### Tuning the lattice parameter a of Ag3Sn (P-6m2) through the pressure

We determine, through calculations with WC in Quantum ESPRESSO 7.5, the pressure at which the lattice parameter a of Ag3Sn (P-6m2) equals 2.9489 Å within 0.0050 Å. Runs were possible at 0, 2.5, 5, 7.5 and 10 GPa and at no other settings, which limits the question to these points.

We begin at 5 GPa, which yields 2.9848 Å. The value so far was too high. Because pressure usually shortens the lattice parameters, the next run used 7.5 GPa, which gave 2.9638 Å. Drawing a straight line through the last two results places the target near 9.3 GPa. The run at 10 GPa, the nearest possible setting, gives 2.9454 Å. This meets the target of 2.9489 Å within the tolerance, and the search stops.